Calculations with PBEsol in VASP 6.6.1 serve to determine the biaxial strain in the (001) plane at which Pb4SeS3 (Pmmm) reaches a density of 8.27 g/cm³, within 0.02 g/cm³. The accessible settings are limited to -3.6, -2.4, -1.2 and 0 %, and no intermediate values can be run.

Starting at 0 %, the result is 7.90 g/cm³. At this stage the value is too low. Given that stretching a crystal usually lowers its density, -2.4 % is the setting to try next, and it gives 8.14 g/cm³. Drawing a straight line through the last two results points to about -3.7 %. At -3.6 %, the nearest setting available, the result is 8.26 g/cm³. Here the result falls within the tolerance, which concludes the search.

All runs described above are listed below in the order in which they were made.

```
strain (%)  density (g/cm³)
0                      7.90
-2.4                   8.14
-3.6                   8.26
```